Strain along [001] under uniaxial stress as a control on the band gap of ZnCdSeS (Pmm2)

The target is a band gap of 0.853 eV for ZnCdSeS (Pmm2), within 0.004 eV. We calculate with PBE in CP2K to locate the strain along [001] under uniaxial stress that gives it. Runs are available at -1.6, -0.8, 0, +0.8 and +1.6 % and at no other setting.

A first calculation at 0 % gives 0.835 eV. The value lies below the target. With only one run, the direction is unclear, so a second run at -1.6 % follows and gives 0.873 eV.

The last two runs define a straight line that hits the target at about -0.76 %. We calculate at the nearest available setting, -0.8 %, which gives 0.854 eV. That meets the target of 0.853 eV within the tolerance, and the search stops after three runs.

The next table gives each run from the description above in its original order.

```
strain (%)  band gap (eV)
0                   0.835
-1.6                0.873
-0.8                0.854
```